This section looks for the share of N replaced by As at which the entropy at 298 K of BN (zinc blende) is 5.9 J/(K·mol of atoms), within 0.8 J/(K·mol of atoms). All runs use PBEsol in Quantum ESPRESSO 7.5. The accessible settings are limited to 0, 25, 50, 75 and 100 %, and no intermediate values can be run.

At 25 %, the first run gives 7.5 J/(K·mol of atoms). This is too high, and one run does not show which way to go, so a second run is made at 0 %. It gives 3.3 J/(K·mol of atoms). No setting meets the tolerance. The target of 5.9 J/(K·mol of atoms) lies between the results for 0 % and 25 %, which are neighbouring settings, but neither result is close enough. The closest is 25 %, with 7.5 J/(K·mol of atoms). A straight line between the two results reaches the target at about 15 %.